Which of 16 crystals of space group Pm has a mean nearest-neighbour distance of 2.05 Å, within 0.03 Å? We calculate the mean nearest-neighbour distance for one candidate at a time with PBE in VASP.

Each candidate's mean atomic mass is known in advance, as the following table shows.

| candidate | mean atomic mass (u) |
|---|---|
| Al4In4P3N5 | 46 |
| Li2H2NCl | 11 |
| HfTiSiGe | 82 |
| MgZn3O4 | 36 |
| Zn2Hg2Te3Se | 124 |
| CuSnO2 | 54 |
| Hf5GeN8 | 77 |
| Nb3Ga3N8 | 43 |
| ScNbVMo | 71 |
| MgZnSeS | 50 |
| Al12Sb2As9P | 53 |
| Al2In2Sb2AsP | 79 |
| Ce2LuYO6 | 64 |
| Si5Ge3C4 | 34 |
| Nb3VB4 | 47 |
| Ta2Nb4HgSn | 132 |

The choice is guided by earlier results for crystals of space group Pm: those whose mean atomic mass is higher mostly have a mean nearest-neighbour distance that is larger.

The first candidate is HfTiSiGe, with a mean nearest-neighbour distance of 2.58 Å. Too high, so a lower mean atomic mass is called for. The next choice is Si5Ge3C4, at 34 u, and it yields 1.94 Å. From a linear estimate based on the last two results, the target lies at a mean atomic mass of about 42 u. Among those left, Nb3Ga3N8 is nearest (43 u) and gives 1.94 Å. That is too low, so we turn to a crystal with a higher mean atomic mass: CuSnO2, whose mean atomic mass is 54 u. It gives 2.04 Å. It therefore matches the target of 2.05 Å, and the search is complete.